The aim is to find the strain along [0001] under uniaxial stress at which NaYbS2 (R-3m) has a uniaxial stress of 1.576 GPa, to within 0.100 GPa. Calculations use LAK in VASP. Calculations can be done at -2, -1, +1 and +2 % only, which sets the resolution of the answer.

A first run at -1 % yields -0.676 GPa.

The current result is too low, and more stretching needs more tensile stress. The search accordingly continues with +2 % and obtains 1.569 GPa. The result is close enough to 1.576 GPa, and no further runs are needed.